The aim was to find, among 13 crystals of space group P3m1 that contain oxygen, a crystal whose maximum zone-centre phonon frequency without LO shift equals 615 cm⁻¹ to within 10 cm⁻¹. Each candidate was calculated in turn using PBE+D3(BJ) in VASP 6.6.1. Prior calculations have established the mean nearest-neighbour distance of all the candidates, and we summarise them as follows.

```
candidate,mean nearest-neighbour distance (Å)
AlBiO3,2.011
TiAlO3,1.855
ScGaO3,1.926
ScInO3,2.065
YScO3,2.163
LaAlO3,2.045
MoSnTeO8,1.813
ZnCdO2,2.034
MgZnO2,1.980
ScAlO3,1.881
ZnSnO2,2.068
GdAlO3,1.985
YAlO3,1.963
```

For crystals of space group P3m1 that contain oxygen, previous calculations indicate that those with a larger mean nearest-neighbour distance mostly have a lower maximum zone-centre phonon frequency without LO shift, and the next candidate was chosen on this basis.

The initial candidate was YAlO3, whose maximum zone-centre phonon frequency without LO shift came out at 740 cm⁻¹. Since the value was too high, LaAlO3 was calculated next, its mean nearest-neighbour distance of 2.045 Å being larger. The result was 718 cm⁻¹. To lower the value, a candidate with a larger mean nearest-neighbour distance was selected. ZnSnO2, with 2.068 Å, gave 480 cm⁻¹. Joining the last two results by a straight line gives a mean nearest-neighbour distance of approximately 2.055 Å for the target. The candidate nearest to this, ScInO3 (2.065 Å), returned 616 cm⁻¹. This crystal thus satisfies the target of 615 cm⁻¹ and concludes the search.